Reaching a set volume per atom in Al3NiRu2 (Pmmm) by varying the strain along [100] under uniaxial stress

I looked for the strain along [100] under uniaxial stress at which the volume per atom of Al3NiRu2 (Pmmm) hits 12.879 Å³ (tolerance 0.006 Å³), using PET-MAD-S 1.6 in UPET. Runs are only available at 0, +0.75, +1.5 and +2.25 %.

The first run, at 0 %, gives 12.797 Å³.

The value is too low, and since stretching a crystal usually gives it more volume, the next run uses +0.75 %. It gives 12.838 Å³.

A linear estimate from the last two runs points to about +1.50 %, so I ran the nearest setting, +1.5 %: 12.880 Å³.

That is close enough, so the search stops after three runs.